Screening crystals that contain indium for a target band gap

Which of 10 crystals that contain indium has a band gap of 3.3 eV, within 0.1 eV? The band gap is calculated with vdW-DF in SIESTA, one candidate at a time. Each candidate's mean atomic mass is known in advance and listed below.

```
candidate,mean atomic mass (u)
ScAl2InO6 (Imm2),30.97
LiIn2Ir (Heusler),107.20
YScIn2N4 (Fmmm),52.44
AlGaIn2N4 (Fmm2),47.80
AlGaIn2Sb4 (Fmm2),101.67
AlInO3 (Imma),37.96
Sc4In3N7 (R3m),44.45
Al3InO6 (R3),29.18
AlGaIn2P4 (Fmm2),56.28
Sc3AlInN5 (Cm),34.67
```

The choice is guided by earlier results for crystals that contain indium: where the mean atomic mass is higher, the band gap is mostly smaller.

A first calculation, for AlInO3, returns 1.5 eV.

Since the result falls short of the target, Al3InO6 follows, with a lower mean atomic mass of 29.18 u, and yields 3.3 eV.

This is the crystal that was looked for. It meets 3.3 eV, and the search needed two runs.